# Which of the crystals that contain aluminium has the required formation energy

Using VASP at the PBE level, we looked for a crystal among 10 crystals that contain aluminium whose formation energy is −2.958 eV/atom, within 0.100 eV/atom, one calculation at a time.

For each candidate, the volume per atom from earlier calculations is as follows:

| candidate | volume per atom (Å³) |
|---|---|
| Zr4AlGeC2 (P-6m2) | 17.0 |
| YSc2AlN4 (Cmmm) | 11.6 |
| Al4Cd15Fe (R3) | 21.2 |
| AlInS3 (R-3) | 20.1 |
| Sc2AlGaO6 (Cm) | 11.4 |
| Al3Ni (Pnma) | 14.7 |
| Al2In2SbAsP2 (Pmm2) | 26.3 |
| LaTiAl2O6 (R32) | 10.4 |
| Y3AlN4 (C2/m) | 13.3 |
| Ti2AlRu (P4/mmm) | 15.4 |

For crystals that contain aluminium, earlier results show that a larger volume per atom mostly goes with a higher formation energy. The choice of candidate follows this. The search starts with Ti2AlRu, giving −0.497 eV/atom. Too high. A smaller volume per atom should help, so LaTiAl2O6 (10.4 Å³) comes next, giving −2.939 eV/atom. This is the crystal sought, so the search ends here.